The 16 candidates are films with (100) faces that contain phosphorus, and the aim is a surface energy of 0.622 J/m² within 0.020 J/m². Calculations use PET-OMAD-S in UPET, one candidate per run.

The candidates and their mean nearest-neighbour distance, taken from earlier calculations:

```
candidate,crystal structure,film,mean nearest-neighbour distance (Å)
Al2Ga2InP5(100),Imm2,7.8 Å,2.3592
Ga2InAs2P(100),Imm2,6.1 Å,2.4110
Al3B2P5(100),Imm2,7.2 Å,2.0982
AlBP2(100),C2/m,17.7 Å,2.0007
Ga2In3As4P(100),Imm2,6.3 Å,2.5137
YCuAsP(100),P4/nmm,7.6 Å,2.4679
Al5AsP4(100),Imm2,5.8 Å,2.3496
Ga3Bi2P(100),Imm2,6.4 Å,2.4808
Mg3PN(100),Pnma,11.8 Å,2.1711
Al3AsP2(100),Pmn2_1,7.9 Å,2.3527
AlGa2P3(100),I-4m2,7.7 Å,2.3308
Ga2In3P5(100),I-4m2,4.0 Å,2.3923
Al2GaP3(100),I-4m2,5.8 Å,2.3346
Al2InP3(100),Imm2,8.0 Å,2.3698
Ga5P4N(100),Imm2,5.6 Å,2.1666
Ga2AsP(100),Pmn2_1,5.9 Å,2.3553
```

Earlier results for films with (100) faces that contain phosphorus show that those with a larger mean nearest-neighbour distance mostly have a lower surface energy. This was used to guide the choice. A first calculation, for Al2Ga2InP5(100), gives 0.877 J/m². Since the last value exceeds the target, a candidate with a larger mean nearest-neighbour distance is chosen. Ga2In3As4P(100) (2.5137 Å) gives 0.606 J/m². This crystal matches the target, so the search is stopped. Total: two runs.